Finding the share of Sb replaced by As that gives GaSb (zinc blende) a chosen mean nearest-neighbour distance

The aim is to find the share of Sb replaced by As at which the mean nearest-neighbour distance of GaSb (zinc blende) reaches 2.62 Å, within 0.01 Å. Calculations with LDA in CP2K 2026.2 answer this. The calculations are available only at the following settings: 0, 25, 50, 75 and 100 %.

The initial setting is 50 %. It gives 2.50 Å. The value falls short of the target. A second setting, 100 %, is tried to see how the result responds. It gives 2.43 Å.

This step went in the wrong direction. A run at 25 %, on the other side, yields 2.53 Å. The target has not yet been reached in this direction. Continuing to 0 % gives 2.62 Å. This result lies within the tolerance, so the search ends here.

The table that follows records each run in the sequence in which it was performed.

| share replaced (%) | mean nearest-neighbour distance (Å) |
|---|---|
| 50 | 2.50 |
| 100 | 2.43 |
| 25 | 2.53 |
| 0 | 2.62 |